Among 14 crystals that contain molybdenum, a crystal with a formation energy of −1.36 eV/atom, to within 0.04 eV/atom, was sought. Candidates were calculated one after another with rev-vdW-DF2, using VASP. Previously calculated values of the mean nearest-neighbour distance for the candidates were as follows.

```
candidate    structure  mean nearest-neighbour distance (Å)
MoN           P6_3/mmc                                2.160
Re2Mo2Se7S          Cm                                2.494
ReMoSeS3          Pmm2                                2.423
Ta2Mo2Te7Se       P3m1                                2.735
Mo3SnSe8          Pmm2                                2.567
WMoTe4           P-6m2                                2.734
MoO3            P4/ncc                                1.811
MoSnS4           P-6m2                                2.512
MoSO6           Pmn2_1                                1.638
Ti2NiMo         P4/mmm                                2.658
Mo4Te5SeS2          Cm                                2.558
NbMo3Se8         P-6m2                                2.556
W2Mo2Te3Se5       P3m1                                2.596
VMoSe4           P-6m2                                2.516
```

Among crystals that contain molybdenum, a larger mean nearest-neighbour distance had been found mostly to go with a higher formation energy in earlier results. The search made use of this trend.

For NbMo3Se8, the first candidate, the calculated formation energy was −0.72 eV/atom. To lower the result, a candidate with a smaller mean nearest-neighbour distance was selected, namely MoN (2.160 Å). It gave −0.60 eV/atom. For MoN, the result moved in the wrong direction, so the mean nearest-neighbour distance alone did not determine the outcome. Being too high, the result led to the choice of MoSO6, a crystal with a smaller mean nearest-neighbour distance of 1.638 Å, which yielded −1.37 eV/atom. This crystal matched the target of −1.36 eV/atom, and the search ended after three runs.